I am searching for the biaxial strain in the (001) plane that brings the strain normal to the plane of Ni5Pd3 (Pm) to 1.131 %, within 0.200 %. Each run is a PBEsol calculation in the unnamed code. Runs are possible at -2.4, -1.2, +1.2 and +2.4 % and at no other setting.

Starting at +2.4 %, I get -2.300 %. So far the result is too low. I know that a crystal that is stretched in a plane usually gets thinner across it, so the next setting to try was -1.2 %. It gave 1.106 %. Close enough to 1.131 %. Search done.